## Target minimum direct gap for GaAlP2 (P3m1): search over biaxial strain in the (0001) plane

The search looks for the biaxial strain in the (0001) plane that brings the minimum direct gap of GaAlP2 (P3m1) to 1.25 eV within 0.02 eV, using PBE calculations in CP2K. Each run must use one of the following settings: -1, 0, +1 and +2 %.

The search starts at +1 % with a result of 1.40 eV.

The result lies above the target, and a single run gives no direction. The run at -1 % gives 1.68 eV.

From a straight line through the last two results, the target lies near +2.1 %. At +2 %, the closest available setting, the result is 1.25 eV.

That is close enough to 1.25 eV, and no further runs are made.